### Screening hafnium-doped crystals that contain oxygen by change in volume per atom

Which of 14 hafnium-doped crystals that contain oxygen has a change in volume per atom of 2.776 %, to within 0.100 %? The change in volume per atom is calculated with r2SCAN in the unnamed plane-wave code, one candidate at a time.

Earlier calculations give the distance to the site's neighbours of each candidate, as listed below.

| candidate | crystal structure | defect | mean distance to neighbours (Å) |
|---|---|---|---|
| LiLa2FeO6 | R-3 | Hf-doped, cell of 40 atoms | 2.438 |
| LaVO4 | P2_1/c | Hf-doped, cell of 24 atoms | 1.977 |
| Na3VO4 | I-42m | Hf-doped, +2.4% biaxial strain in the (001) plane, cell of 32 atoms | 1.946 |
| LaTaO4 | Cmc2_1 | Hf-doped, cell of 24 atoms | 2.522 |
| ZnWO4 | P2/c | Hf-doped, cell of 24 atoms | 2.090 |
| PbTiO3 | P4mm | Hf-doped, cell of 40 atoms | 2.251 |
| Ti2O3 | R-3c | Hf-doped, cell of 40 atoms | 2.088 |
| CuScO2 | P6_3/mmc | Hf-doped, cell of 32 atoms | 2.101 |
| TaNbAl2O8 | Pnc2 | Hf-doped, cell of 48 atoms | 2.082 |
| NbVO5 | Cm | Hf-doped, cell of 28 atoms | 2.060 |
| LaNbO4 | I4_1/a | Hf-doped, cell of 48 atoms | 1.977 |
| YScTa2O8 | P2 | Hf-doped, cell of 48 atoms | 2.117 |
| YVO4 | I4_1/a | Hf-doped, cell of 24 atoms | 1.966 |
| CaTa4O11 | P6_322 | Hf-doped, cell of 32 atoms | 2.071 |

In earlier results for hafnium-doped crystals that contain oxygen, the change in volume per atom was mostly smaller where the distance to the site's neighbours was larger. This rule, limited to hafnium-doped crystals that contain oxygen, informs the selection.

Starting with Hf-doped LaNbO4, the result is 0.087 %. Too low. The next candidate should have a smaller distance to the site's neighbours, so Hf-doped Na3VO4 (1.946 Å) is tried. It gives 2.820 %. This is the crystal that was looked for, so the search ends here.